Screening crystals that contain boron for a wanted density

We want to find, among 10 crystals that contain boron, one with a density of 3.053 g/cm³ (within 0.100 g/cm³). Each candidate is calculated in turn using PET-OMat-S in UPET.

For each candidate, the known mean atomic mass is given in the following table.

| candidate | structure | mean atomic mass (u) |
|---|---|---|
| MgAl3B8 | C2/m | 16 |
| Ga3BSb4 | R3m | 88 |
| Fe3NiB4 | Imm2 | 34 |
| FeCuBC | Amm2 | 36 |
| Al2InBN4 | Pm | 29 |
| MnFeB8 | C2/m | 20 |
| CoPdB | Ima2 | 59 |
| CrCoB2 | Amm2 | 33 |
| AlB3As2N2 | R3m | 30 |
| Ca2VBO6 | R3 | 24 |

Earlier results for crystals that contain boron suggest that a higher mean atomic mass usually goes with a higher density, and we use that to guide the choice. For the first calculation I took Ca2VBO6. The result is 3.304 g/cm³. This is too high. Going to a lower mean atomic mass leads to MnFeB8, at 20 u, which gives 4.486 g/cm³. For MnFeB8 the result moved away from the target, which shows that the mean atomic mass alone is not a reliable guide. Since the result is too high, I moved to a crystal with a lower mean atomic mass, namely MgAl3B8 (16 u), which gives 3.044 g/cm³. This crystal matches the target within tolerance, which ends the search.